### Finding the biaxial strain in the (100) plane that gives Cr2TeSe (Amm2) a chosen volume per atom

For Cr2TeSe (Amm2), I searched for the biaxial strain in the (100) plane that gives a volume per atom of 18.927 Å³ within 0.020 Å³, using calculations with PBEsol in the unnamed plane-wave code. Runs were possible only at -2.25, -1.5, -0.75 and 0 %, so I had to choose from these values.

I started at 0 % and got 19.269 Å³. The value so far was too high. Since stretching a crystal usually gives it more volume, I moved to -1.5 %, which gave 19.044 Å³. From a linear estimate based on the last two runs, the target should be at about -2.28 %. I ran the closest available setting, -2.25 %, and got 18.921 Å³. That is close enough to the target of 18.927 Å³, and the search ended after three runs.